This section describes a search for the share of Se replaced by Cl at which the calculated lattice parameter a of MoSeS (R3m) equals 3.1942 Å within 0.0020 Å. All runs used LDA as implemented in CP2K. Runs are available at 0, 8.33, 14.29 and 25 % and at no other settings.

Starting at 0 %, we obtain 3.1998 Å. Since the first run was made at an extreme setting and the value obtained was too high, the remaining settings all lie on one side. Of these, 8.33 % is the next, and it gives 3.1888 Å. Between the neighbouring settings 0 % and 8.33 % the result passes through the target of 3.1942 Å, but neither setting itself comes within the tolerance. The best available result is therefore that for 8.33 %, 3.1888 Å. On a linear interpolation, the target corresponds to about 4.2 %.